## Which of the crystals of space group C2/m reaches a target volume per atom

We search 9 crystals of space group C2/m for one with a volume per atom of 20.944 Å³ within 0.200 Å³, calculating the volume per atom with PBE in VASP 6.6.1 for one candidate at a time. Each candidate's mean atomic mass, known in advance, appears in the table below.

```
candidate    mean atomic mass (u)
B2AsN                        27.6
Sc4AlInN6                    33.8
Au3PdSn2                    155.8
Ga2In2SiO8                   40.4
CoMo2S4                      54.2
TiAl6W                       49.2
YAl9Fe3                      38.4
FeNiW4P6                     86.3
Mn2Al6Cu3Re                  54.1
```

We rely on earlier results for crystals of space group C2/m, in which a higher mean atomic mass mostly accompanies a larger volume per atom, to select among the candidates.

A first calculation for CoMo2S4 gives 15.230 Å³.

The value falls short of the target, and we choose Au3PdSn2, whose mean atomic mass is higher at 155.8 u. It gives 20.991 Å³.

With this result, the search finds the crystal that matches the target of 20.944 Å³.